Take 10 crystals of four elements. We look for a minimum direct gap of 0.43 eV, with a tolerance of 0.10 eV. We calculate one crystal after another with r2SCAN in the unnamed code. The structures were relaxed beforehand. That was done with PBE+D3(BJ). The mean atomic mass is available for all candidates. Here are the values:

```
candidate    structure  mean atomic mass (u)
TiSn2Se3S3        P3m1                 68.71
YPbPI2           P-6m2                116.18
Zr2Cd2P3Cl3       C2/m                 60.65
ZrHfSi2O8         C2/m                 37.82
LiBiSO          P4/nmm                 65.99
ZnHgH3F           Amm2                 48.00
LiLaSO          P4/nmm                 48.48
Mo2TeSe2S         P3m1                 84.92
BiSbTe2Se          R3m                132.98
WMoSe2S2          P3m1                 83.64
```

Earlier results for crystals of four elements show a trend. Those with a higher mean atomic mass mostly have a smaller minimum direct gap. We use this to guide the choice.

1. First up is LiLaSO, which gives 3.67 eV.
2. The result is too high, so the next mean atomic mass should be higher. BiSbTe2Se has 132.98 u. It gives 0.20 eV.
3. Fit a line through the two latest results. It suggests a mean atomic mass of roughly 127.38 u. Among the rest, YPbPI2 is closest with 116.18 u. That gives 1.00 eV.

Look at the window first. By our rule and the results, the mean atomic mass we want sits between 116.18 u and 132.98 u. Now look at what is left to try. Nothing untried lands between those two values. The nearest result came from BiSbTe2Se, with 0.20 eV.